Suppose a formation energy of -1.1796 eV/atom is required, within 0.1000 eV/atom. Which of 13 crystals of three elements provides it? We calculate candidates one at a time, using VASP with r2SCAN.

For each candidate, the mean nearest-neighbour distance from earlier calculations is listed here.

| candidate | structure | mean nearest-neighbour distance (Å) |
|---|---|---|
| TlCu2Br3 | Cmcm | 2.6115 |
| Ca4PdO6 | R-3c | 2.1624 |
| KCoF3 | P4/mmm | 2.1804 |
| NaPt3C | P6/mmm | 2.2389 |
| Cu2AgSn | R-3m | 2.6686 |
| AlSb3P4 | P-4m2 | 2.5461 |
| BaGe2O5 | P-1 | 1.9012 |
| AgAsSe2 | R-3m | 2.7526 |
| AlW2Mo | Imm2 | 2.6707 |
| TiCoBi | half-Heusler | 2.5932 |
| Hf3CN2 | Immm | 2.2648 |
| Si3GeSn4 | Pmm2 | 2.5706 |
| HfTaN | Pmn2_1 | 2.1809 |

Since earlier results for crystals of three elements show that a larger mean nearest-neighbour distance mostly comes with a higher formation energy, the mean nearest-neighbour distance serves as a guide. We begin with NaPt3C and obtain -0.0073 eV/atom. To bring the value down, BaGe2O5 is calculated (mean nearest-neighbour distance 1.9012 Å, smaller): -2.2195 eV/atom. As the value falls short of the target, the next candidate should have a larger mean nearest-neighbour distance. This is Ca4PdO6, at 2.1624 Å, which gives -2.5739 eV/atom. For Ca4PdO6, the outcome runs against the tendency, so mean nearest-neighbour distance does not account for everything. The search goes on. To bring the value up, the next candidate has a larger mean nearest-neighbour distance: HfTaN (2.1809 Å). It returns -1.2301 eV/atom. This is the crystal we were looking for, so the search ends.